The question here is at which thickness of a hydrogen-capped film with (10-10) faces the minimum direct gap of SiGe (wurtzite) reaches 0.542 eV, within 0.020 eV. Calculations with PBEsol in VASP are used to answer it. Within this work, runs are possible at 6.8, 10.2, 13.6 and 16.9 Å and at no other settings.

With 10.2 Å as the first setting, the result is 0.748 eV.

This is too high, and a single run does not show which way to go, so a second run is made at 16.9 Å. It gives 0.552 eV.

Since this result is close enough to the target of 0.542 eV, the search ends.